## A target mean nearest-neighbour distance among crystals that contain arsenic

The task: find one of 16 crystals that contain arsenic whose mean nearest-neighbour distance is 2.6382 Å, within 0.0300 Å. We calculate candidates one by one with PBEsol in VASP. We already know the mean atomic mass for each candidate:

| candidate | mean atomic mass (u) |
|---|---|
| Cu6AsP3 (R-3m) | 55 |
| Hg2AsBr (P3m1) | 139 |
| Al5SbAs3P (Cm) | 51 |
| Ga2In5As6P (R3m) | 85 |
| Zn2Hg2As2BrCl (P3m1) | 100 |
| Ga3In2As4P (I-4m2) | 77 |
| GaAl3As4 (R3m) | 56 |
| BaMoAs2O8 (C2/m) | 43 |
| Ga3InSbAs2P (Pm) | 78 |
| Ga8As2PN5 (Imm2) | 51 |
| Al2Ga2AsP3 (Cm) | 45 |
| Al3BiAsP (Imm2) | 66 |
| InB2As2P (P3m1) | 53 |
| In3Sb2As (P3m1) | 110 |
| SmAsO4 (I4_1/a) | 48 |
| OsAsS (P2_1/c) | 99 |

Among crystals that contain arsenic, a higher mean atomic mass mostly goes with a larger mean nearest-neighbour distance, as earlier results show. This guides our next pick.

GaAl3As4 goes first. It gives 2.4575 Å. The result lies below the target. The next candidate needs a higher mean atomic mass. We take Ga3In2As4P (77 u) and get 2.4869 Å. We need a higher value, so we move to a higher mean atomic mass. OsAsS has 99 u and gives 2.3470 Å. OsAsS breaks the rule of thumb. Its result moves away from the target. The mean atomic mass alone does not decide. We continue. We need a higher value, so we move to a higher mean atomic mass. Hg2AsBr has 139 u and gives 2.6448 Å. This crystal fits the target of 2.6382 Å. We end the search here.